Target volume per atom of MnCoSn2O6 (R3): scan over biaxial strain in the (0001) plane

Calculations with PBE in VASP were used to find the biaxial strain in the (0001) plane giving MnCoSn2O6 (R3) a volume per atom of 11.778 Å³, within 0.030 Å³. No runs were possible between or beyond the listed settings, which were -3, -1.5, 0, +1.5 and +3 %.

The first run, at +3 %, gave 12.298 Å³. The value so far was too high. Since stretching a crystal usually gives it more volume, the next run used 0 %, which gave 11.937 Å³.

From the last two runs, a linear estimate pointed to about -1.3 %. At -1.5 %, the nearest setting available, the result was 11.767 Å³. This was close enough to 11.778 Å³, and the search was closed after three runs.